## Determination of the biaxial strain in the (0001) plane required for a target minimum direct gap in In4CdP4S (R3m)

The biaxial strain in the (0001) plane at which the minimum direct gap of In4CdP4S (R3m) reaches 0.938 eV, within 0.006 eV, was determined from r2SCAN calculations performed with VASP 6.6.1. Only the settings -1, 0, +1 and +2 % could be sampled in the calculations.

The first calculation, performed at 0 %, yielded 0.918 eV. A second run at +2 % was made to determine the direction, since the first value was too low. It yielded 0.822 eV. The result moved away from the target. A run at -1 %, on the other side, gave 0.936 eV. This is within the tolerance, and the search was therefore ended.